At which biaxial strain in the (0001) plane does Ag (hcp) reach a volume per atom of 16.44 Å³, within 0.03 Å³? We settle this with revPBE+D3(BJ) calculations done in CP2K 2026.2. We can run the calculation at -3, -2, -1 and 0 %, but not at settings between these values.

Our first calculation was done at 0 %. It gives 16.67 Å³.
Our current value was too high. Physics helps here: stretching a crystal usually gives it more volume. That fixes the side of the next setting, -2 %, and the run there gave 16.25 Å³.
A linear estimate from the two most recent runs gives about -1.1 %. The nearest available setting is -1 %, which yields 16.46 Å³.
The value is within the tolerance, and we stopped the search at this point, after three runs in total.